For Mn2Fe2Ni11Pd (Amm2), the question is which biaxial strain in the (100) plane yields a maximum atomic spin moment of 3.16 μB within 0.01 μB. Calculations with PBEsol, carried out in Quantum ESPRESSO, provide the answer. Calculations are available only at the following settings: -1, 0, +1 and +2 %.

We begin at 0 %, where the calculation yields 3.20 μB. The value lies above the target. Since one run alone cannot show the direction, we try +1 % next and obtain 3.23 μB. From a linear estimate based on the last two runs, the target should lie near -1.3 %. A run at the nearest available setting, -1 %, gives 3.17 μB. The value falls within the tolerance, and the search stops here, having used three runs.